### Finding the share of Mg replaced by Be that gives Mg2C (antifluorite) a chosen lattice parameter a

My aim was to find the share of Mg replaced by Be for which the lattice parameter a of Mg2C (antifluorite) comes to 5.4428 Å with an accuracy of 0.0600 Å. I did this with PBEsol in the unnamed plane-wave code. My calculations are limited to the settings 0, 25, 50, 87.5 and 100 %.

For a starting point I chose 100 %. This gave 4.3106 Å. Since I had started at one end of the range and the result was too low, I could only move in one direction. I chose 50 % next, and it gave 4.9130 Å. The straight line through the two most recent points meets the target at about 6 %, so I chose 0 % as the nearest possible setting. This gave 5.4237 Å. Because this result is within the tolerance of the target, I did not need any further runs.